Searching crystals of space group Imm2 for a crystal with a wanted mean nearest-neighbour distance

Using VASP 6.6.1 with r2SCAN, we calculate the mean nearest-neighbour distance of 14 crystals of space group Imm2, one at a time, until one reaches 2.75 Å within 0.03 Å.

We list the known mean atomic mass for each candidate here.

```json
[
  {"candidate": "CoNi3RuSi10", "mean atomic mass (u)": 41.13},
  {"candidate": "HfTi2TaO8", "mean atomic mass (u)": 48.60},
  {"candidate": "Ga3SbAsP", "mean atomic mass (u)": 72.80},
  {"candidate": "AlGa2Sb3", "mean atomic mass (u)": 88.62},
  {"candidate": "Zn3Sn2O5", "mean atomic mass (u)": 51.36},
  {"candidate": "Cd4HgTe3Se2", "mean atomic mass (u)": 119.10},
  {"candidate": "ZrTiSnPbO6", "mean atomic mass (u)": 56.10},
  {"candidate": "TiTaNbN3", "mean atomic mass (u)": 60.62},
  {"candidate": "IrRu3", "mean atomic mass (u)": 123.86},
  {"candidate": "CoNiRuSi6", "mean atomic mass (u)": 43.02},
  {"candidate": "Al3SbN2", "mean atomic mass (u)": 38.45},
  {"candidate": "Zn2Hg2SnS5", "mean atomic mass (u)": 81.09},
  {"candidate": "Si3Sn2", "mean atomic mass (u)": 64.33},
  {"candidate": "In2BAsP2", "mean atomic mass (u)": 62.89}
]
```

Among crystals of space group Imm2, a higher mean atomic mass has mostly gone with a larger mean nearest-neighbour distance in earlier results. We use this to pick candidates.

Starting with TiTaNbN3, we obtain a mean nearest-neighbour distance of 2.14 Å.

The result is below the target. Next is Cd4HgTe3Se2, with a higher mean atomic mass of 119.10 u, giving 2.76 Å.

That matches the target of 2.75 Å, so this is the crystal sought.